# Silver-doped crystals: identification of a crystal with a target substitution energy

Which of 9 silver-doped crystals has a substitution energy of 4.6 eV within 0.2 eV? Candidates are calculated one after the other with r2SCAN in VASP 6.6.1.

Values of distance to the site's neighbours for each candidate, from earlier calculations, are listed below.

\begin{tabular}{lrrr}
\hline
candidate & crystal structure & defect & mean distance to neighbours (Å) \\
\hline
Cu3Au & Cu3Au type & Ag-doped, cell of 32 atoms & 2.71 \\
Cu & fcc & Ag-doped, cell of 27 atoms & 2.59 \\
Cu3AsS4 & P-43m & Ag-doped, cell of 32 atoms & 2.48 \\
HfSiO4 & I4\_1/amd & Ag-doped, cell of 36 atoms & 2.30 \\
K2NaAlF6 & Fm-3m & Ag-doped, cell of 40 atoms & 2.31 \\
Al2CdSO3 & R-3m & Ag-doped, cell of 28 atoms & 2.22 \\
Ba2CuHgO4 & P4/mmm & Ag-doped, cell of 32 atoms & 2.09 \\
YMg & CsCl type & Ag-doped, cell of 32 atoms & 3.12 \\
NaZnSb & P4/nmm & Ag-doped, cell of 24 atoms & 2.84 \\
\hline
\end{tabular}

Earlier results show that substitution energies of silver-doped crystals mostly fall as their distances to the site's neighbours rise. The choice of candidates follows this. The first candidate is Ag-doped YMg. Its substitution energy comes out as 0.8 eV. The result falls short of the target. The next candidate has a smaller distance to the site's neighbours: Ag-doped NaZnSb (2.84 Å), which gives 0.2 eV. Ag-doped NaZnSb moved the result away from the target. The distance to the site's neighbours is evidently an incomplete guide, and the search continues. Since the value is below the target, Ag-doped Cu is chosen next for its smaller distance to the site's neighbours of 2.59 Å. It yields 0.5 eV. Too low. Moving to a smaller distance to the site's neighbours, the next run is Ag-doped K2NaAlF6 (distance to the site's neighbours 2.31 Å), with a result of 4.5 eV. The result matches the target, which identifies this crystal as the one sought and ends the search.